### The ionisation energy across films with (100) faces and the search for a match

Among 12 films with (100) faces, we look for one with an ionisation energy of 5.116 eV, within 0.050 eV, calculating the ionisation energy with r2SCAN in the unnamed code for one candidate at a time. Structural relaxation was carried out separately, with PBE, ahead of these calculations. The band gap of each candidate is known from earlier calculations and is listed below.

```json
[
  {"candidate": "GaIn2As2N(100)", "crystal structure": "Imm2", "film": "7.8 Å", "band gap (eV)": 1.0},
  {"candidate": "MgZn3Cd2O6(100)", "crystal structure": "C2", "film": "15.2 Å", "band gap (eV)": 1.2},
  {"candidate": "KLaHf2O6(100)", "crystal structure": "Imm2", "film": "5.9 Å", "band gap (eV)": 3.9},
  {"candidate": "Ge4Sn(100)", "crystal structure": "C2/m", "film": "12.1 Å, H-capped", "band gap (eV)": 0.6},
  {"candidate": "In3Cu5O4(100)", "crystal structure": "P2", "film": "4.5 Å", "band gap (eV)": 0.5},
  {"candidate": "AlIn2As2N(100)", "crystal structure": "Imm2", "film": "5.8 Å", "band gap (eV)": 0.3},
  {"candidate": "In5AsP4(100)", "crystal structure": "Imm2", "film": "8.5 Å", "band gap (eV)": 1.4},
  {"candidate": "ZnCd4Te5(100)", "crystal structure": "Imm2", "film": "9.2 Å", "band gap (eV)": 1.9},
  {"candidate": "In5AsN4(100)", "crystal structure": "Imm2", "film": "5.5 Å", "band gap (eV)": 0.6},
  {"candidate": "TiVO4(100)", "crystal structure": "Pmn2_1", "film": "5.8 Å", "band gap (eV)": 0.3},
  {"candidate": "Al2O3(100)", "crystal structure": "Pbcn", "film": "3.5 Å", "band gap (eV)": 3.6},
  {"candidate": "CuAsS(100)", "crystal structure": "Pnma", "film": "5.7 Å", "band gap (eV)": 0.3}
]
```

Earlier results for films with (100) faces show that those with a larger band gap mostly have a higher ionisation energy, and we use this to guide the choice among them. We begin with In5AsP4(100), whose ionisation energy comes out at 5.401 eV. This is too high, so we turn to a crystal with a smaller band gap: Ge4Sn(100), whose band gap is 0.6 eV. It gives 4.591 eV. A straight line through the last two results puts the target at a band gap of about 1.1 eV. Of the candidates left, MgZn3Cd2O6(100) comes nearest, with 1.2 eV, and it gives 5.902 eV. From a linear estimate based on the last two results, the target corresponds to a band gap near 0.8 eV. The closest remaining candidate is GaIn2As2N(100) (1.0 eV), which yields 5.148 eV. This is close enough to 5.116 eV to satisfy the tolerance, and we take this crystal as the result.